A target band gap among crystals that contain lithium

The search covers 10 crystals that contain lithium, looking for a band gap of 3.332 eV give or take 0.200 eV. Each candidate is calculated in turn, with PBE in FLEUR. Crystal structures were relaxed with r2SCAN before these calculations. The candidates, with their known mean atomic mass:

| candidate | structure | mean atomic mass (u) |
|---|---|---|
| Li2BrCl | P4/mmm | 32 |
| NaLi3H4 | Pmmm | 6 |
| LiCuCl2 | R-3m | 35 |
| Li6BiSb | R-3m | 47 |
| LiMg2Ag | Heusler | 41 |
| Li3Sb | Fm-3m | 36 |
| LiAu | CsCl type | 102 |
| LiAgBi2I8 | C2/m | 129 |
| Li2O | antifluorite | 10 |
| LiZnSb | P6_3mc | 65 |

Earlier results for crystals that contain lithium show that those with a higher mean atomic mass mostly have a smaller band gap. This guides the choice here, though the rule is drawn from crystals that contain lithium only.

The search starts with LiMg2Ag, whose band gap comes out at 0.000 eV.

Since the value is too low, NaLi3H4 is chosen for its lower mean atomic mass of 6 u. Its result is 3.352 eV.

This is the crystal that was looked for, so the search ends here.